The aim here is to find the pressure at which Sn2Te6C (C222) has a lattice parameter b of 14.3862 Å, to within 0.0100 Å. The runs were done with PET-OMat-S in UPET. Calculations are available only at the following settings: 0, 1, 2 and 3 GPa.

Starting from 2 GPa, the first result is 14.2996 Å.

The value so far is too low. Since pressure usually shortens the lattice parameters, the next setting to try is 1 GPa, which gives 14.3826 Å.

This is within the tolerance of the target, so the search stops here after two runs.